A screen of crystals of three elements for a desired minimum direct gap

Which of 9 crystals of three elements reaches a minimum direct gap of 3.6 eV, within 0.1 eV? To answer this, the minimum direct gap is calculated with PBEsol in the unnamed code, one candidate after another. As a starting point, the table below collects the mean nearest-neighbour distance of each candidate, as obtained in earlier calculations.

| candidate | structure | mean nearest-neighbour distance (Å) |
|---|---|---|
| YGa4N5 | C2/m | 2.06 |
| NbCuS3 | R3c | 2.30 |
| Al3InO6 | R-3 | 1.89 |
| Ga5BP6 | Cm | 2.19 |
| WSnO5 | I4mm | 1.85 |
| BeCd2Se3 | P3m1 | 2.43 |
| ZrSi3O8 | P-4m2 | 1.64 |
| Sc5InN6 | P-3m1 | 2.24 |
| Al3InSb4 | Amm2 | 2.68 |

For crystals of three elements, earlier results indicate that a larger mean nearest-neighbour distance mostly comes with a smaller minimum direct gap. This relation is used to direct the search.

The search begins with Ga5BP6, whose minimum direct gap comes out as 1.5 eV. The result is too low, so a candidate with a smaller mean nearest-neighbour distance is needed, and WSnO5, at 1.85 Å, gives 2.3 eV. With the value too low, the next choice is ZrSi3O8, which has a smaller mean nearest-neighbour distance of 1.64 Å and gives 4.8 eV. Across the three runs carried out, no crystal met the requirement. The guiding rule and the values already obtained indicate that the desired mean nearest-neighbour distance should lie between 1.64 Å and 1.85 Å, and because none of the untried candidates falls inside these bounds, the search was brought to an end. The nearest value was found for ZrSi3O8, namely 4.8 eV.